The question is which of 10 crystals of space group I4_1/amd has an electron–phonon coupling constant of 0.70, within 0.02. The electron–phonon coupling constant is calculated for one candidate at a time, with r2SCAN in the unnamed code.

The following table lists the Drude plasma energy of the candidates. Each value is taken from earlier calculations.

```
candidate,Drude plasma energy (eV)
NbB2,8.23
Si,10.62
Sc2N,2.46
Sc2O,2.59
NbAl,4.47
LaGa2,3.86
TiAl,2.88
LaSi2,4.97
MoB2,7.22
Sn,9.05
```

Among crystals of space group I4_1/amd, a higher Drude plasma energy mostly goes with a larger electron–phonon coupling constant. Earlier results show this. We use it to choose the next candidate.

We start with Sc2O. The calculation gives 0.28. This result is too low. A crystal with a higher Drude plasma energy is tried next. That is LaSi2, with a Drude plasma energy of 4.97 eV. It gives 0.47. By a straight line through the last two results, the target lies near a Drude plasma energy of 7.85 eV. We take NbB2, whose Drude plasma energy of 8.23 eV is closest among those left. It gives 0.69. This is within the tolerance of the target. This crystal is the one we were looking for.